We look for the strain along [010] under uniaxial stress that gives TiMoN (Imma) a mean nearest-neighbour distance of 2.0220 Å, within 0.0005 Å. Each run is a PET-OMAD-S calculation in UPET 0.3.1. Runs were possible at a fixed set of settings only. These were -1, -0.5, 0, +0.5 and +1 %.

The search begins at 0 %, with a result of 2.0243 Å. The result is above the target. We need a second point to learn the direction. At −0.5 %, we get 2.0266 Å. A linear estimate puts the target at roughly +0.50 %. We try +0.5 %, the nearest setting, and get 2.0218 Å. The value is within the tolerance. No further runs are needed.